Question: at which share of Cl replaced by I does the lattice parameter a of InTlBrCl (P4mm) reach 4.19 Å, within 0.01 Å? Calculations with MACE-MPA-0 in MACE answer it. Runs are possible only at the following settings: 0, 25, 50, 75 and 100 %.

First run: 0 %, giving 3.99 Å. Since the first run sat at one end of the range and came out too low, only the settings on the opposite side are left. 25 % is next and gives 4.05 Å. The last two runs give a linear estimate of about 83 %. At 75 %, the nearest available setting, the result is 4.15 Å. A linear estimate from the last two runs gives about 95 %. The next run uses the nearest setting, 100 %, and gives 4.19 Å. That is within the tolerance. The search stops here, after four runs.